There are 10 films with (001) faces to choose from. We want one with an ionisation energy of 3.48 eV, give or take 0.10 eV. We calculate one candidate at a time with PBEsol in GPAW. The relaxation of the structures was done beforehand, with PBE. We already have the band gap for each candidate from earlier calculations. Here they are.

```
candidate     crystal structure             film  band gap (eV)
MgS(001)              rock salt           10.4 Å           2.86
HfO2(001)                P2_1/c           13.2 Å           3.74
TiO2(001)              I4_1/amd            7.3 Å           1.55
ScN(001)              rock salt            4.5 Å           0.44
NaBiSe2(001)              Fd-3m           15.1 Å           1.31
MgSiO3(001)                C2/c            9.9 Å           2.82
TlCl(001)             rock salt           16.3 Å           2.53
ZnWO4(001)                 P2/c            5.0 Å           3.59
ZrO2(001)                P2_1/c           10.6 Å           3.69
SiGe6(001)                 C2/m  9.2 Å, H-capped           0.70
```

For films with (001) faces, earlier results show that the band gap and the ionisation energy mostly rise together. So a larger band gap points to a higher ionisation energy. I chose candidates with this in mind. Our first candidate is ZrO2(001), with a calculated ionisation energy of 7.20 eV. That value is too high. We move to a smaller band gap and take ScN(001), whose band gap is 0.44 eV. The result is 3.44 eV. That matches the target of 3.48 eV within the tolerance. The search ends with this crystal.